## The lattice parameter a of crystals of the NiAs type: a search for a target value

Among 9 crystals of the NiAs type, which one has a lattice parameter a of 2.8930 Å, within 0.0500 Å? To answer this, we calculate the lattice parameter a with PET-OMAD-S in UPET, one candidate after another.

We already know the mean atomic mass of all candidates. It is listed below.

\begin{tabular}{lr}
\hline
candidate & mean atomic mass (u) \\
\hline
SiSn & 73.4 \\
LuSe & 127.0 \\
BiSb & 165.4 \\
CuBi & 136.3 \\
VP & 41.0 \\
SrO & 51.8 \\
AlAs & 51.0 \\
TiN & 30.9 \\
NiS & 45.4 \\
\hline
\end{tabular}

Earlier results suggest a rule that holds for crystals of the NiAs type. Where the mean atomic mass is higher, the lattice parameter a is mostly larger as well. We follow this rule in choosing candidates.

1. We begin with VP. The result is 3.0800 Å.
2. The result lies above the target. We therefore turn to a crystal with a lower mean atomic mass: TiN, at 30.9 u. Its value is 2.9175 Å.

The search is complete after two runs. This is the crystal sought.